Using the unnamed code with VASP 6.6.1 with AFQMC, runs for SrSiO3 (cubic perovskite) at different values of pressure are made until the density comes within 0.020 g/cm³ of 5.683 g/cm³. Available settings for the runs: 0, 5, 10 and 15 GPa, and no others.

First run at 0 GPa: 5.561 g/cm³.
With the value too low and the fact that pressure raises the density, 5 GPa is the next setting to run. It yields 5.686 g/cm³.
Close enough to 5.683 g/cm³. Done after two runs.
Exactly 5.683 g/cm³ would correspond to about 4.88 GPa, interpolated between runs.